The biaxial strain in the (0001) plane at which SiO2 (P3_221) reaches a target birefringence

We determine the biaxial strain in the (0001) plane at which SiO2 (P3_221) has a birefringence of 0.0145. The tolerance is 0.0009. Calculations use PBEsol as implemented in VASP. Calculations are available only at -2.4, -1.2, 0, +1.2 and +2.4 %.

Our first run uses -2.4 % and returns 0.0191.

A value that is too high results from the first, extreme setting. Only the settings on one side stay in play. 0 % follows and gives 0.0098.

We draw a straight line through the last two results. It reaches the target at about -1.2 %. At -1.2 %, the nearest option, we obtain 0.0145.

The search is complete after three runs, as this result lies within the tolerance.